To pin down the pressure at which GaP (zinc blende) had a minimum direct gap of 2.328 eV, within 0.007 eV, a series of r2SCAN runs was made in GPAW 26.7.0. Only a fixed set of settings was available for the simulations: 0, 0.5, 1 and 1.5 GPa.

The first run, at 0 GPa, gave 2.282 eV. An extreme setting opened the search and produced a value below the target. The next step therefore went the only way left, to 1 GPa, where the result was 2.381 eV. According to a linear estimate from the last two points, the target lay at about 0.46 GPa. The run at 0.5 GPa, the nearest setting, gave 2.333 eV. That settled it. The result lay within the tolerance, and three runs had been enough.